This brief searches 12 crystals that contain germanium for a minimum direct gap of 0.933 eV within 0.200 eV. Candidates are calculated one by one with G0W0@PBEsol in VASP 6.6.1. The geometries used were relaxed with PBEsol in advance.

Known values of mean atomic mass for all candidates are as follows.

| candidate | mean atomic mass (u) |
|---|---|
| TiGe (zinc blende) | 60 |
| Ge3C5 (P-43m) | 35 |
| MgGeN2 (P3m1) | 31 |
| HfNiGe (half-Heusler) | 103 |
| Si3GeO8 (C2/m) | 24 |
| Ge3SnO8 (P2) | 39 |
| SiGeN2O (Cm) | 29 |
| SiGeO4 (Cmmm) | 27 |
| ZrGeO4 (P-4m2) | 38 |
| SiGe2 (C2/m) | 58 |
| Hf2GeSnO8 (P2/m) | 56 |
| Si2Ge (Imma) | 43 |

In crystals that contain germanium, as earlier results show, a smaller minimum direct gap mostly accompanies a higher mean atomic mass. The search uses this as a guide. Starting with Si3GeO8, the calculated minimum direct gap is 6.611 eV. Above target. Next is TiGe, whose mean atomic mass is higher, at 60 u. It returns 0.393 eV. That is too low. The next candidate has a lower mean atomic mass: Hf2GeSnO8 (56 u), which gives 3.708 eV. The last result is too high, so a crystal with a higher mean atomic mass comes next: SiGe2, at 58 u. It gives 1.471 eV. Search closed without a match. On the results so far and the rule guiding the search, the wanted crystal should have a mean atomic mass between 58 u and 60 u, but none of the untried candidates falls within that range. The nearest result was that of SiGe2, at 1.471 eV.